Which biaxial strain in the (001) plane gives Ni3PtSiGe3 (Pm) a density of 9.12 g/cm³? A result within 0.01 g/cm³ counts as a hit. Runs are made with PET-OMat-S in UPET. The runs are limited to -2.4, -1.6, -0.8 and 0 %.

At -1.6 %, the first run gives 9.18 g/cm³.

The last result was too high. The next step follows from the fact that stretching a crystal usually lowers its density. We therefore try 0 %. The run gives 9.07 g/cm³.

The last two runs give a linear estimate of about -0.73 %. The nearest available setting is -0.8 %. There we get 9.12 g/cm³.

The value lies within the tolerance. We stop after three runs.